We look for the strain along [0001] under uniaxial stress at which LaYS3 (P3m1) has a band gap of 2.95 eV. A deviation of up to 0.01 eV is accepted. Each run is an HSE06 calculation with Quantum ESPRESSO. All calculations start from structures relaxed with PBE. Only the settings 0, +1.2, +2.4 and +3.6 % are available for runs.

We start at 0 %. The result is 2.98 eV. The opening run used one end of the settings. Its value is above what we want. Only the settings on one side can help now. With +2.4 %, the result is 2.92 eV. A straight line through the last two runs reaches the target at about +1.2 %. The nearest available setting is +1.2 %, which gives 2.95 eV. This matches 2.95 eV within the tolerance. No further runs are needed.